We look for a crystal with an effective hole mass of 0.74 mₑ, give or take 0.01 mₑ, among 12 sheets that contain selenium. The calculations use PBEsol in CP2K 2026.2 and are done for one candidate at a time.

The table below lists the band gap for each candidate, taken from earlier calculations.

\begin{tabular}{lr}
\hline
candidate & band gap (eV) \\
\hline
PtSnSe4 & 0.82 \\
PtSnSeS3 & 1.04 \\
Sn3Se2S4 & 0.93 \\
GaSe & 2.00 \\
Pt2Sn2Se5S3 & 0.78 \\
Pt2Sn2Se7S & 0.80 \\
Mo3Se2S4 & 1.74 \\
BiSbSe3 & 0.60 \\
WMoSe4 & 1.54 \\
WMoSeS3 & 1.80 \\
WMoSe3S & 1.63 \\
WMoSe2S2 & 1.67 \\
\hline
\end{tabular}

We can be guided by a trend seen before in sheets that contain selenium: those with a larger band gap mostly have a larger effective hole mass. For the first candidate, GaSe, we obtain an effective hole mass of 3.27 mₑ. Too high. We therefore choose BiSbSe3, whose band gap is smaller (0.60 eV), and find 0.74 mₑ. This is the crystal we were looking for, so the search ends after two runs.